# Band gap among crystals that contain phosphorus

In this part we want to find which of 15 crystals that contain phosphorus has a band gap of 4.087 eV, within 0.070 eV. The band gap is calculated for one candidate at a time with evGW@r2SCAN in VASP. All crystal structures come from an earlier relaxation with r2SCAN. To guide the search, the table shows the known mean atomic mass of each candidate.

```
candidate     structure  mean atomic mass (u)
Ga3InP4           P-43m                 55.99
Ag6AsPS8             Pm                 63.10
KInP2S7              C2                 40.03
GaIn4As2P3         Imm2                 77.18
Al6SbAsP4          C222                 40.21
AlInP2           Pmn2_1                 50.94
Ga6SbAsP4          C222                 61.58
In2CdGeP4         I-42m                 67.32
InP         zinc blende                 72.90
GaIn4Sb2P3         Imm2                 86.54
Al3As2P           I-4m2                 43.63
Al6Sb3As2P           Cm                 59.00
ZnSnP2            P-4m2                 61.51
AlBP2            Pmn2_1                 24.93
In6SbAsP4          C222                 84.12
```

Earlier results for crystals that contain phosphorus show that those with a higher mean atomic mass mostly have a smaller band gap. We used this to guide which candidate to try.

For Ga3InP4, our first candidate, we get a band gap of 2.244 eV.

This is lower than we want, so we went to KInP2S7, whose mean atomic mass of 40.03 u is lower. We get 4.130 eV.

This crystal fits the target of 4.087 eV, and the search ends after two runs.